Goal: find a crystal among 8 crystals that contain tin with a volume per atom of 18.07 Å³ ± 0.50 Å³. Each candidate gets its own rev-vdW-DF2 run in VASP. Each candidate's mean atomic mass is already available. The list:

```
candidate      structure  mean atomic mass (u)
ReSnSe4            P-3m1                   103
ZnSnPb2O5           P3m1                    75
SnH4N2F2            C2/m                    21
MgSnO3              P4mm                    38
Sc2SnTe4           I-4m2                   103
ZnSn2O3             Cmme                    58
Sn8Se3S5              Cm                    84
Ge4Sn4Te2Se5S         Pm                    90
```

Past results on crystals that contain tin point one way. A higher mean atomic mass usually comes with a larger volume per atom, and that helps decide what to try.

1. Candidate 1 is MgSnO3, with a volume per atom of 13.90 Å³.
2. Too low. Going to a higher mean atomic mass, I picked ZnSn2O3 (58 u), which gives 18.06 Å³.

This result fits, so this crystal is the answer and the search ends.